Which of the crystals of four elements has the required minimum direct gap

We look among 8 crystals of four elements for one with a minimum direct gap of 1.88 eV, to within 0.06 eV. Each candidate is calculated separately with vdW-DF in SIESTA. Structural relaxation was done separately, with r2SCAN+D3(BJ), ahead of the calculations reported here. For each candidate the mean atomic mass is known in advance. The values are as follows.

```
candidate         mean atomic mass (u)
GaBAsN (Amm2)                     42.4
PtSnSe2S2 (P2/m)                  89.3
H5C5N3O (P-1)                      8.8
InBAsN (Amm2)                     53.6
Hf2TiSe3S3 (Cm)                   82.0
AlBAsN (Amm2)                     31.7
WMo3Se4S4 (R3m)                   76.3
SrBiS2F (P4/nmm)                  75.9
```

In earlier results for crystals of four elements, candidates with a higher mean atomic mass mostly showed a smaller minimum direct gap. That trend guides the selection here. Starting with AlBAsN, we obtain 2.64 eV. To bring the value down toward the target, we try a higher mean atomic mass. InBAsN, at 53.6 u, gives 1.16 eV. A straight line through the last two results suggests a mean atomic mass near 42.9 u. GaBAsN, at 42.4 u, is the nearest remaining candidate and yields 1.90 eV. This is close enough to the target, and the search among the candidates ends here after three runs.